# Finding the strain along the line at right angles to a shortest lattice vector under uniaxial stress at which CrSBr (single layer) reaches a wanted ionisation energy

We look for the strain along the line at right angles to a shortest lattice vector under uniaxial stress at which CrSBr (single layer) has an ionisation energy of 6.56 eV (to within 0.01 eV), using MS2 in GPAW 26.7.0. Before the calculations, the structures were relaxed using r2SCAN. Runs can be performed at -2.4, -1.2, 0, +1.2 and +2.4 %, but not at any intermediate setting.

The first calculation, at -2.4 %, yields 6.43 eV. A value that is too low at an end setting leaves only one direction open. Moving that way, we try -1.2 % next and find 6.48 eV. The last two runs suggest, on a straight line, a setting of about +0.7 %. We use +1.2 % and get 6.56 eV. This lies within the tolerance, which completes the search.